**Selecting from crystals that contain antimony by volume per atom**

Which of 12 crystals that contain antimony has a volume per atom of 25.590 Å³, within 0.200 Å³? The volume per atom is calculated with r2SCAN+D3(BJ) in VASP, one candidate at a time. Each candidate's mean atomic mass is known beforehand, as listed below.

| candidate | structure | mean atomic mass (u) |
|---|---|---|
| Sb4Te5Se | P2/m | 120.4 |
| B6SbN7 | Fmm2 | 20.3 |
| GaSb3Te2SeS3 | Cm | 86.5 |
| Sb2Se3 | P-3m1 | 96.1 |
| Bi5Sb3Se12 | Pm | 117.9 |
| GaSb3Te2Se4 | Cm | 100.6 |
| NbSbSe4 | C2/m | 88.4 |
| Al2SbAs | P-4m2 | 62.7 |
| Sc3SbTe6 | R3m | 102.2 |
| Sb4Te3Se3 | Pm | 110.7 |
| Sb4Te5Se | C2/m | 120.4 |
| Sb4Te3S3 | P2_1/m | 96.6 |

The choice is guided by earlier results for crystals that contain antimony: where the mean atomic mass is higher, the volume per atom is mostly larger as well. For B6SbN7, the first candidate, the result is 10.114 Å³. That is too low, so a crystal with a higher mean atomic mass is next: Sb4Te3S3, at 96.6 u. It gives 29.329 Å³. A linear estimate gives a mean atomic mass of about 81.8 u. The closest remaining candidate is GaSb3Te2SeS3, at 86.5 u, with 26.751 Å³. Too high, so next is Al2SbAs, with its lower mean atomic mass (62.7 u). It comes out at 25.715 Å³. The match to 25.590 Å³ identifies this crystal as the one sought. Four runs were made in all.